The mean nearest-neighbour distance of 11 crystals of space group P3m1 is calculated one candidate at a time, with LDA in SIESTA, until one reaches 2.465 Å within 0.020 Å. The candidates and their known mean atomic mass are as follows.

| candidate | mean atomic mass (u) |
|---|---|
| Al2Co5Cu | 52 |
| MgCd2NiO4 | 46 |
| Al4Se3S | 47 |
| AlGaBiAs | 95 |
| Nb3Ge2Sn3C4 | 69 |
| Al2Ga5InSe8 | 72 |
| Al6As5P | 47 |
| ZnGeSe | 72 |
| Mg4As2S | 40 |
| MgSiN2 | 20 |
| MoSnSe4 | 88 |

For crystals of space group P3m1, earlier results link a higher mean atomic mass to a larger mean nearest-neighbour distance in most cases. The choice follows this rule.

For Al6As5P, the first candidate, the mean nearest-neighbour distance is 2.426 Å.

The value lies below the target, so Nb3Ge2Sn3C4 is chosen for its higher mean atomic mass, 69 u. It yields 2.197 Å.

The result for Nb3Ge2Sn3C4 moved away from the target, against the rule of thumb, so mean atomic mass is not all that counts. To bring the value up, we pick a crystal with a higher mean atomic mass: AlGaBiAs, at 95 u. This gives 2.543 Å.

Drawing a straight line through the two most recent results points to a mean atomic mass of roughly 89 u. Among the candidates left, MoSnSe4 lies closest, at 88 u, and its calculation returned 2.627 Å.

Against the rule of thumb, MoSnSe4 moved the result away from the target. The mean atomic mass does not decide alone. To bring the value down, the next candidate is Al2Ga5InSe8, with a lower mean atomic mass, namely 72 u. Its result is 2.469 Å.

The result is within the tolerance. This crystal is the one sought, found after five runs.